Here the search runs over 8 crystals that contain germanium: the aim is a band gap of 0.44 eV, within 0.03 eV, and each candidate is calculated on its own with r2SCAN in VASP 6.6.1. The mean nearest-neighbour distance of every candidate is known from earlier calculations and is listed here.

| candidate | mean nearest-neighbour distance (Å) |
|---|---|
| Ca3GeO (Imma) | 2.51 |
| SiGe3 (P6_3mc) | 2.42 |
| CdCu2GeTe4 (Ama2) | 2.60 |
| Ti2SiGe3 (C222_1) | 2.58 |
| ZrSi5Ge2C4 (R3) | 2.00 |
| Ge2SnN4 (P2_1/m) | 1.86 |
| VSiGe (F222) | 2.50 |
| Ni6Pd2Si7Ge (Pm) | 2.31 |

Among crystals that contain germanium, a larger mean nearest-neighbour distance has usually gone together with a smaller band gap. That pattern steers the search.

First up is Ge2SnN4: its band gap comes out at 1.60 eV.

The last result is too high. Going to a larger mean nearest-neighbour distance means SiGe3, with 2.42 Å, and its result is 0.45 eV.

This is the crystal being sought, so the search ends here.